The biaxial strain in the (001) plane required for a given density of Sr3HfTiO7 (I4mm)

The aim is to establish the biaxial strain in the (001) plane for which the density of Sr3HfTiO7 (I4mm) lies within 0.020 g/cm³ of 6.189 g/cm³. To this end, runs at several settings were made with PBEsol in Quantum ESPRESSO. Only the settings -2.4, -1.2, 0, +1.2 and +2.4 % are accessible to calculation.

The initial run is made at 0 %. It gives 6.078 g/cm³. The next run uses -1.2 % and gives 6.182 g/cm³. This setting was chosen because the value so far was too low, and stretching a crystal usually lowers its density. The target is reached at -1.2 %, with 6.182 g/cm³. A total of two runs was needed.